Using PBEsol in Quantum ESPRESSO, I searched for the thickness of a film with (001) faces that gives MgO (rock salt) an electron affinity of 1.617 eV, within 0.009 eV. My calculations cover 6.3, 8.4, 10.5 and 12.6 Å and nothing else.

The run at 8.4 Å comes first and gives 1.666 eV.

Too high so far. Since a single run does not fix the direction, I run at 10.5 Å as well and get 1.611 eV. This is within the tolerance, so I stopped after two runs.